There are 10 candidates, all crystals of space group P2. The goal is a minimum direct gap of 3.45 eV, with a tolerance of 0.20 eV. Calculations use HSE06@PBE in GPAW, one crystal at a time. Before these calculations, each structure was relaxed with PBEsol. The mean atomic mass of all candidates is already at hand:

\begin{tabular}{lr}
\hline
candidate & mean atomic mass (u) \\
\hline
Ge3SnO8 & 38.72 \\
TaNbIn2O8 & 52.62 \\
ZrSiO4 & 30.55 \\
SiGeSnSe6 & 77.03 \\
SiGeSnS6 & 45.75 \\
HfSn3O8 & 55.22 \\
SiGeSnO6 & 35.05 \\
SiSn3O8 & 42.68 \\
ZrSiGeO6 & 31.99 \\
ZrGePbO6 & 51.89 \\
\hline
\end{tabular}

Among crystals of space group P2, a higher mean atomic mass mostly goes with a smaller minimum direct gap. Earlier results show this. The choice of candidate follows it.

The search starts with SiGeSnS6. The result is 2.11 eV. The result is too low. Next is SiGeSnO6, with a lower mean atomic mass (35.05 u). It gives 4.75 eV. A straight line through the last two results points to a mean atomic mass of roughly 40.32 u. Among those left, Ge3SnO8 is nearest with 38.72 u. Its result is 3.37 eV. This crystal fits the requirement. No further candidates are needed.